Search among crystals of four elements for a given maximum zone-centre phonon frequency without LO shift

Using PBEsol in the unnamed plane-wave code, candidates from 12 crystals of four elements are calculated one after another to find a maximum zone-centre phonon frequency without LO shift of 814.28 cm⁻¹, within 20.00 cm⁻¹. Listed below is the volume per atom of every candidate, as obtained in earlier calculations.

```
candidate   structure  volume per atom (Å³)
CuAgRhIr         P3m1                  14.0
TiAlBi2O6      P4/mmm                  11.4
TaSn2BiO6      P4/mmm                  14.8
ZrNbMo2N4        P2/m                  10.5
HfTiPb2O6      P2_1/c                  12.9
TiNbCN         I4_1md                  10.2
AlGaCdSe4         I-4                  25.2
YScAl2O6       P2_1/c                  11.3
AlGa2AsP2        Imm2                  21.0
SrTi2SnO6        Amm2                  12.1
AlGaIn2As4      P-4m2                  25.3
Sc2SiGeO7          Cm                  11.9
```

In earlier results for crystals of four elements, the maximum zone-centre phonon frequency without LO shift is mostly lower where the volume per atom is larger. This is used to choose the next candidate.

A first calculation, for TaSn2BiO6, yields a maximum zone-centre phonon frequency without LO shift of 731.00 cm⁻¹. This is too low, so a crystal with a smaller volume per atom is next: HfTiPb2O6, with 12.9 Å³. It gives 806.58 cm⁻¹. Its value matches the target of 814.28 cm⁻¹ within the tolerance, so the search ends here.